**Searching crystals of space group P2_1/c for a target minimum direct gap**

There are 11 crystals of space group P2_1/c to choose from. We want a minimum direct gap of 2.391 eV, with a tolerance of 0.200 eV. Quantum ESPRESSO computes one candidate at a time with PBEsol. The mean nearest-neighbour distances below are taken from earlier calculations, one per candidate.

```
candidate  mean nearest-neighbour distance (Å)
YScGa2O6                                  1.91
CsHSO4                                    1.57
ZrO2                                      2.08
BaPTe3                                    2.64
ScOF                                      2.08
Bi2O3                                     2.18
Y2Si2O7                                   1.75
La2CdSnO6                                 2.14
Na2Zn2O3                                  2.05
FeAsS                                     2.22
RuP4                                      2.21
```

Among crystals of space group P2_1/c, a larger mean nearest-neighbour distance mostly goes with a smaller minimum direct gap. Earlier results show this. We use it to pick the next candidate.

First candidate: Y2Si2O7, with a minimum direct gap of 5.028 eV. This is too high. So a crystal with a larger mean nearest-neighbour distance comes next. That is Bi2O3, with a mean nearest-neighbour distance of 2.18 Å. It gives 2.346 eV. This crystal is the one we were looking for. The search ends.